Finding a target mean nearest-neighbour distance among crystals of three elements

Goal: which of 16 crystals of three elements has a mean nearest-neighbour distance of 2.5886 Å, within 0.0400 Å? Mean nearest-neighbour distance calculated one candidate at a time, with PET-MAD-S 1.6 in UPET 0.3.1. Mean atomic mass for all candidates, known beforehand:

```
candidate          mean atomic mass (u)
Zr3Ge3N8 (R-3m)                    43.1
KBaI3 (P4/mbm)                    111.4
HfNb2N3 (P-3m1)                    67.7
Ga3AlN4 (P3m1)                     36.5
Hf5SiN8 (I-4)                      73.8
Cd4Te3Se (P-43m)                  113.9
Ca2BiCl (P3m1)                     81.1
Si4GePb (Imm2)                     65.4
TaSi4C5 (P3m1)                     35.3
ZrTiO4 (R-3m)                      33.8
HfSn3Se8 (Pm-3m)                   97.2
SrAu2Ge2 (I4/mmm)                 125.4
AlInBi2 (R3m)                     139.9
In5SbP4 (Imm2)                     82.0
Al2Ga3P5 (R3m)                     41.8
Cd2SeS (P-4m2)                     84.0
```

For crystals of three elements, a higher mean atomic mass mostly goes with a larger mean nearest-neighbour distance. That is from earlier results. We use it to pick the next candidate.

First candidate: KBaI3. Mean nearest-neighbour distance: 3.4745 Å. The value is too high. With a lower mean atomic mass of 41.8 u, Al2Ga3P5 is next and gives 2.3620 Å. Linear estimate for mean atomic mass: 56.0 u. Si4GePb is closest among those left, with 65.4 u. Value 2.4435 Å. This is below the target, so a crystal with a higher mean atomic mass is next: Hf5SiN8, with 73.8 u. It gives 1.9331 Å. Hf5SiN8 breaks the trend. Cannot rely on mean atomic mass alone. Search goes on. Under target, so higher mean atomic mass next. Candidate HfSn3Se8, mean atomic mass 97.2 u. Result: 2.8341 Å. Linear estimate: mean atomic mass near 90.8 u. Nearest remaining candidate is Cd2SeS, at 84.0 u. Got 2.5799 Å. So this crystal meets the target of 2.5886 Å. Search finished after six runs.